In this section I look among 10 crystals of two elements for one whose band gap is 2.0 eV, to within 0.2 eV. Each candidate was calculated in turn with PBEsol, using CP2K. The geometries come from an earlier relaxation with r2SCAN+D3(BJ). The table below gives the mean atomic mass of every candidate, which was known before the search began.

```
candidate      mean atomic mass (u)
HfTe5 (Cmcm)                  136.1
Te2C (R-3c)                    89.1
Se2C (Pnma)                    56.7
Te2C (Pbcn)                    89.1
Te2C (rutile)                  89.1
CO2 (R-3c)                     14.7
Te2C (Pnma)                    89.1
Se2C (rutile)                  56.7
CO2 (Pnma)                     14.7
CS2 (R-3c)                     25.4
```

For crystals of two elements, previous results indicate that the band gap is mostly smaller when the mean atomic mass is higher. This tells me which candidate to take next.

For CO2 (Pnma), the first candidate, I obtain 6.8 eV.

This is too high, so I turned to a crystal with a higher mean atomic mass: Te2C (Pbcn), whose mean atomic mass is 89.1 u. It gives 0.8 eV.

As the value is too low, I went on to Se2C (Pnma), whose mean atomic mass of 56.7 u is lower. The calculation gives 1.9 eV.

This crystal is the one sought, and three runs were enough to find it.